The goal is a mean nearest-neighbour distance of 1.9645 Å, within 0.0030 Å, for BP (zinc blende). The setting to adjust is the strain along [111] under uniaxial stress, and each run uses revPBE in ABINIT. Runs can only be set up at the following settings: -3, -2, -1 and 0 %.

The search begins at 0 %, which gives 1.9715 Å.

So far the result is too high, and it is known that stretching a crystal usually moves its atoms apart. The search therefore continues with -2 % and obtains 1.9424 Å.

Since the results at -2 % and 0 % lie on either side of the target, -1 % is tried next and gives 1.9567 Å.

Between the neighbouring settings -1 % and 0 %, the results bracket 1.9645 Å, yet both miss the tolerance. Of the two, 0 % comes closest with 1.9715 Å. Interpolating linearly, the target would be reached near -0.5 %.